Among 12 crystals of four elements, the workflow seeks one with a volume per atom within 0.90 Å³ of 22.80 Å³, calculating the volume per atom with PET-OMAD-S in UPET 0.3.1 for one candidate at a time.

The mean atomic mass is available for all candidates beforehand:

| candidate | mean atomic mass (u) |
|---|---|
| ZrTi4Nb3N8 (R3m) | 42.09 |
| ZrHfTi2O8 (P1) | 41.12 |
| CdRuAsP (R3m) | 79.84 |
| RbSr2AsI2 (P-6m2) | 98.24 |
| HfSi2GeO8 (Pm) | 36.27 |
| SiGe4Sn8Pb3 (P3m1) | 118.12 |
| CaAg2SiS4 (I222) | 51.52 |
| Sc2AlBN4 (Cm) | 22.97 |
| Ba3In2Cl2O5 (I4/mmm) | 66.04 |
| Ca2Mg3CdSb4 (Cm) | 75.25 |
| CdPb2SeS2 (I4/mmm) | 111.65 |
| SnPb6Te6Se (R3m) | 157.61 |

Earlier results for crystals of four elements indicate that those with a higher mean atomic mass mostly have a larger volume per atom, and the search uses this.

1. First, HfSi2GeO8 is calculated. Its volume per atom is 9.33 Å³.
2. Too low. A candidate with a higher mean atomic mass is next, RbSr2AsI2 (98.24 u), which gives 37.95 Å³.
3. From a straight line through the last two runs, the target lies near a mean atomic mass of 65.44 u. Ba3In2Cl2O5 (66.04 u) is nearest among the rest and gives 18.62 Å³.
4. A straight line through the last two results puts the target at a mean atomic mass of about 73.00 u. Of the remaining candidates, Ca2Mg3CdSb4 comes nearest (75.25 u) and gives 27.67 Å³.

After four runs, the search stops with no crystal found. The results and the guiding rule place the required mean atomic mass between 66.04 u and 75.25 u. None of the remaining candidates lies there, and the nearest value obtained is 18.62 Å³, for Ba3In2Cl2O5.